## Adjustment of number of layers to set the ionisation energy of SnS2 (CdI2 type)

Calculations with r2SCAN+D3(BJ) in VASP 6.6.1 were used to find the number of layers giving SnS2 (CdI2 type) an ionisation energy of 6.93 eV, within 0.01 eV. These calculations used structures relaxed previously with PBE+D3(BJ). Runs were possible only at the following settings: 1, 2, 3 and 4 layers.

At 1 layer, the first run gave 7.07 eV. With the first run already at the end of the available settings and its result too high, only one side was left to search. The run at 3 layers followed and gave 6.98 eV. The direction was right but the step too short. The next run, at 4 layers, gave 6.93 eV. This was close enough to 6.93 eV, and the search was closed after three runs.